This section determines the biaxial strain in its plane at which ZrS2 (single layer) attains an electron affinity of 5.25 eV, within 0.01 eV, using PBEsol calculations carried out in Quantum ESPRESSO. Calculations are available at -1, 0, +1 and +2 % and at no other settings.

We begin at 0 %, where the calculation yields 5.35 eV. This is too high. Since a single run does not show in which direction to move, a second run is made at -1 %. It gives 5.40 eV. A linear estimate from the last two results puts the target near +2.0 %. The closest setting that can be used is +2 %, where the result is 5.25 eV. With this result inside the tolerance, the search stops here, having taken three runs.